Screening crystals of space group P1 by mean nearest-neighbour distance

Among 12 crystals of space group P1, one with a mean nearest-neighbour distance of 1.765 Å (tolerance 0.030 Å) is sought. Each candidate is calculated separately, CHGNet 0.3.0 in the chgnet package. The mean atomic mass is already known for every candidate:

| candidate | mean atomic mass (u) |
|---|---|
| NbVZnCdO7 | 39.4 |
| Hf3WO8 | 70.6 |
| Zr2N2O | 45.3 |
| Ta3VO10 | 53.8 |
| Zr3WO8 | 48.8 |
| Al5GaSb2As4 | 62.3 |
| TaV3O10 | 35.3 |
| Zr3HfS8 | 59.1 |
| Sc2AlIn3N6 | 45.4 |
| ZnCu2SnTe3S | 90.8 |
| Zr2HfTiO8 | 44.7 |
| Pt8SeS7 | 116.5 |

The choice of candidates follows a trend seen earlier for crystals of space group P1. Those with a higher mean atomic mass mostly have a larger mean nearest-neighbour distance.

Al5GaSb2As4 is calculated first and gives 2.514 Å. Too high. TaV3O10, whose mean atomic mass is 35.3 u, is lower in mean atomic mass and gives 1.771 Å. That is within the tolerance around the target of 1.765 Å, so this crystal is the answer. The search took two runs.